Among 10 crystals that contain indium, a crystal with a band gap of 0.7 eV, within 0.1 eV, was sought. The band gap was calculated for one candidate at a time with PBE in SIESTA 5.4.2. The calculations used crystal structures that had been relaxed with PBEsol.

The mean atomic mass of each candidate, known beforehand, is listed below.

| candidate | structure | mean atomic mass (u) |
|---|---|---|
| MgAlInO4 | R3m | 32.9 |
| MgZnIn4O8 | F-43m | 48.4 |
| NaInS2 | I-42d | 50.5 |
| Y2ScInN4 | C2/m | 49.2 |
| GaInSbAs | P3m1 | 95.3 |
| In2SbAs | P-4m2 | 106.6 |
| Al2In2As3P | R3m | 67.4 |
| InB3As2P2 | Cm | 44.9 |
| TiInRu2 | P4/mmm | 91.2 |
| YSc2In2N5 | P-1 | 47.8 |

Within crystals that contain indium, earlier results link a higher mean atomic mass to a smaller band gap in most cases. The candidates were chosen on this basis.

The first candidate is In2SbAs, with a band gap of 0.0 eV. The value lies below the target. GaInSbAs, whose mean atomic mass is lower at 95.3 u, was calculated next and gives 0.0 eV. This is below the target, so a crystal with a lower mean atomic mass was chosen next: Al2In2As3P, whose mean atomic mass is 67.4 u. It gives 0.7 eV. This crystal is the one sought, and the search ends after three runs.